### Tuning the mean nearest-neighbour distance of ScCu2 (I4/mmm) by changing the pressure

Using PET-OMAD-S in UPET, we will search for the pressure at which the mean nearest-neighbour distance of ScCu2 (I4/mmm) comes to 2.64 Å, allowing a deviation of 0.01 Å. You cannot pick any value you like here. Runs are possible at 0, 5, 10 and 15 GPa, and at no other settings.

At 10 GPa, the first run comes out at 2.57 Å.

So far the value is too low. Since pressure usually brings the atoms closer together, the next setting should lie on the side this points to, so we try 0 GPa. It gives 2.64 Å.

That is within the tolerance of the target, so the search is finished.